We search 12 crystals that contain cadmium for a minimum direct gap of 2.10 eV, with a tolerance of 0.09 eV, calculating one candidate at a time with PBE in VASP 6.6.1.

We already know the mean atomic mass of all the candidates. The values are listed below.

```
candidate            mean atomic mass (u)
Ca2ZnCdO4 (Pm)                       40.2
CdPbTe2 (Pmn2_1)                    143.7
MgCd2PbO4 (Amm2)                     65.0
Cd3Se2S (I-4m2)                      87.9
CdPtF6 (R-3)                         52.7
Mg6ZnCdO8 (P4/mmm)                   28.2
ZnCd3SeS3 (R3m)                      72.2
ZnCd3PbTe4Se (C222)                 119.9
Mg3Cd4Te6Se (R3m)                    97.7
MgCd5Te3S3 (Pm)                      88.8
ZnCd3Te4 (P-43m)                    114.1
Ba3Ta2CdO9 (P-3m1)                   68.7
```

Earlier results for crystals that contain cadmium show that those with a higher mean atomic mass mostly have a smaller minimum direct gap, and we use this to guide the choice. We start with Mg3Cd4Te6Se. Its minimum direct gap is calculated to be 0.72 eV. To bring the value up, we pick a crystal with a lower mean atomic mass: CdPtF6, at 52.7 u. This gives 2.04 eV. This is the crystal we were looking for, so the search stops here.